Using PBE in SIESTA 5.4.2, we look for the pressure that brings the minimum direct gap of BN (P6_3/mmc) to 3.42 eV, within 0.01 eV. Before these calculations, we relax the crystal structures with rev-vdW-DF2. The answer has to come from a fixed set of settings, because runs are possible only at 0, 0.5, 1 and 2 GPa.

At 0 GPa, our first run yields 3.47 eV.
Our first choice is the setting at one end of the range, and the result is too high. Only one side is left to search. We continue with 0.5 GPa, which gives 3.42 eV.
We are now within the tolerance, so no further run is needed. The search takes two runs in total.